With PET-OMat-S in UPET, 11 crystals of space group P4mm are calculated one at a time until an elastic constant C12 within 7 GPa of 133 GPa is found. The table below lists the mean nearest-neighbour distance of each candidate, taken from earlier calculations.

| candidate | mean nearest-neighbour distance (Å) |
|---|---|
| Cd3CoCu3Ag | 2.67 |
| Al3CoNiRu | 2.52 |
| MgZn2SbP | 2.67 |
| SrY2Si2 | 2.87 |
| TaNbW2 | 2.79 |
| AlCoCuRu | 2.50 |
| Fe2Cu2SbAs | 2.56 |
| AlRhRuMo | 2.61 |
| Co2NiPt | 2.47 |
| Cs2KLiCl4 | 2.88 |
| Mn3Rh3Sn2 | 2.67 |

Earlier results for crystals of space group P4mm show that those with a larger mean nearest-neighbour distance mostly have a lower elastic constant C12. This guides the choice of candidates. The calculation of AlCoCuRu, as first candidate, yields 162 GPa. Above target. Next: Al3CoNiRu, larger mean nearest-neighbour distance (2.52 Å). Result: 134 GPa. That identifies the crystal in question, and the search stops here.